Which of the 13 crystals that contain nickel reaches a formation energy of -0.0853 eV/atom, within 0.0200 eV/atom? The candidates are calculated in turn with r2SCAN+rVV10, using the unnamed code.

The table below lists the candidates together with their mean atomic mass, which is already known.

```
candidate           mean atomic mass (u)
HfNi5 (F-43m)                         79
NiAuSn (I4/mmm)                      125
In3Ni2Au (Cmmm)                      110
Ni6MoSi6 (P6/mmm)                     47
NiCu7 (Fm-3m)                         63
Ti2CoNi2Si4 (P3m1)                    43
NiRu5 (P-6m2)                         94
NiPd5C2 (C2)                          77
GaNi5P (P4/mmm)                       56
ZrNiSi4 (R-3m)                        44
CoNiPdIrSi8 (R3m)                     53
TiAlNiCu (F-43m)                      49
AlNi2AgTe4 (I-42m)                    95
```

Earlier results for crystals that contain nickel show that those with a higher mean atomic mass mostly have a higher formation energy. This guides the choice of the next candidate. The search opens with GaNi5P. Its formation energy is -0.4558 eV/atom. The result falls short of the target. The next candidate therefore has a higher mean atomic mass: AlNi2AgTe4 (95 u), which gives -0.1488 eV/atom. A straight line through the last two results puts the target at a mean atomic mass of about 103 u. Of the remaining candidates, In3Ni2Au comes nearest (110 u), and it gives -0.2221 eV/atom. For In3Ni2Au, the value moved away from the target, contrary to the rule of thumb. Evidently the mean atomic mass does not decide the outcome alone, and the search goes on. Since the value lies below the target, NiAuSn follows, with its higher mean atomic mass of 125 u. It yields -0.0902 eV/atom. This agrees with the target of -0.0853 eV/atom within the tolerance, which identifies the crystal sought after four runs.